Question: at what pressure is the lattice parameter a of TaVO5 (Cmmm) equal to 7.2713 Å, within 0.0020 Å? Method: r2SCAN calculations with VASP. The choice is limited to 0, 1.5, 3, 4.5 and 6 GPa, the only settings at which runs can be made.

The search begins at 0 GPa, which gives 7.2960 Å. The current value is too high. Since pressure usually shortens the lattice parameters, we choose 3 GPa, and the result is 7.2754 Å. Closer, but not there yet, so the next run goes on to 6 GPa: 7.2606 Å. A linear estimate from the last two runs points to about 3.8 GPa, so we run at 4.5 GPa, the closest setting, and get 7.2668 Å. The target of 7.2713 Å lies between the results for 3 GPa and 4.5 GPa, yet both miss the tolerance. We therefore report 3 GPa, the closer one, with 7.2754 Å. Drawing a line between the two results, we would reach the target near 3.7 GPa.

Here are all the runs from this text, in the order they were carried out.

| pressure (GPa) | a (Å) |
|---|---|
| 0 | 7.2960 |
| 3 | 7.2754 |
| 6 | 7.2606 |
| 4.5 | 7.2668 |